Calculations with PBE, run in VASP 6.6.1, are used to find the biaxial strain in the (001) plane that gives Ta3CN2 (Amm2) a volume per atom of 11.649 Å³ within 0.010 Å³. Runs may be made at -1.5, -1, -0.5 and 0 %. No other settings are possible.

The search begins at 0 %, with a result of 11.792 Å³. It is known that stretching a crystal usually gives it more volume. With the current value too high, this points to −1 % as the next setting, which gives 11.643 Å³. This agrees with the target of 11.649 Å³ within the tolerance. The search stops. For exactly 11.649 Å³, interpolation between the runs gives a setting of about −0.960 %.